Among 12 crystals of space group R3m, one is sought whose effective hole mass lies within 0.04 mₑ of 0.78 mₑ. The effective hole mass is obtained candidate by candidate from r2SCAN calculations in VASP.

The table below lists the band gap for each candidate, taken from earlier calculations.

| candidate | band gap (eV) |
|---|---|
| Mg2Zn3Se4S | 2.3 |
| AgCNO | 2.1 |
| SnSiO3 | 1.1 |
| Si7Ge3 | 0.7 |
| TiSnPb2O6 | 3.0 |
| CdPbTe2 | 1.2 |
| Cd3PbS4 | 1.7 |
| Cd4HgS5 | 0.9 |
| Cd3PbSe4 | 1.3 |
| Cd3PbTe4 | 1.3 |
| Mg4CdTe5 | 2.2 |
| B5Sb2AsP2 | 0.5 |

For crystals of space group R3m, earlier calculations indicate that the effective hole mass is mostly larger where the band gap is larger. The selection of candidates follows this trend.

1. For B5Sb2AsP2, the first candidate, the effective hole mass comes out at 0.24 mₑ.
2. The value lies below the target, so Cd3PbS4, whose band gap of 1.7 eV is larger, is calculated next, giving 1.18 mₑ.
3. A linear estimate from the last two results places the target near a band gap of 1.2 eV. The closest remaining candidate is CdPbTe2, at 1.2 eV, which yields 0.49 mₑ.
4. The result falls short of the target. The next candidate is therefore Cd3PbSe4, whose band gap is larger at 1.3 eV, and it yields 0.79 mₑ.

As the value meets the target of 0.78 mₑ within the tolerance, the search ends with this crystal.